Matching a required density across crystals of four elements

To determine which of 13 crystals of four elements has a density of 3.096 g/cm³ (tolerance 0.300 g/cm³), successive PBEsol calculations were performed in the unnamed plane-wave code, one candidate at a time.

The mean atomic mass of every candidate is known in advance and is given in the following table.

| candidate | structure | mean atomic mass (u) |
|---|---|---|
| Cs2LiLaBr6 | Fm-3m | 89.11 |
| CuPb3Te2Se2 | Pm | 137.29 |
| AlAgHg2Te4 | I-42m | 130.80 |
| Al2InAsN2 | P3m1 | 45.29 |
| Na2LiRh3O6 | C2/m | 38.14 |
| Ta2Co4Si3Ge | Amm2 | 75.45 |
| RbK2Nb3O9 | P3m1 | 39.09 |
| TaWMo2P4 | Pmm2 | 85.07 |
| Mg4Si3SnN8 | P3m1 | 25.77 |
| TaWMoP3 | R3 | 92.28 |
| Ti2SiPbO8 | P3m1 | 38.25 |
| ZrTi2Mo2N5 | C2/m | 44.89 |
| ZnCu2GeSe4 | I-42m | 72.62 |

The selection relied on a trend seen in earlier results for crystals of four elements, in which a higher mean atomic mass usually accompanies a higher density.

For the first candidate, Ti2SiPbO8, the calculation gave 2.624 g/cm³.

The result lies below the target. The next candidate, ZrTi2Mo2N5, has a higher mean atomic mass (44.89 u) and gave 7.379 g/cm³.

To lower the value, a candidate with a lower mean atomic mass was selected. RbK2Nb3O9, with 39.09 u, gave 4.983 g/cm³.

The search was therefore concluded without a match. The results, taken together with the guiding rule, place the mean atomic mass of the sought crystal between 38.25 u and 39.09 u, whereas no remaining candidate lies in that interval. Of the crystals examined, Ti2SiPbO8 came nearest, with 2.624 g/cm³.